The aim is to find the biaxial strain in the (0001) plane at which the mean nearest-neighbour distance of Gd2O3 (P-3m1) reaches 2.31 Å, within 0.01 Å. This is determined by calculations with PET-OMat-S in UPET. Runs can be carried out at -1, 0, +1 and +2 % only.

Starting at 0 %, the value obtained is 2.33 Å.

The present value is too high. As stretching a crystal usually moves its atoms apart, the appropriate next setting is -1 %. The calculation at this setting gives 2.31 Å.

As this lies within the tolerance, the search terminates here.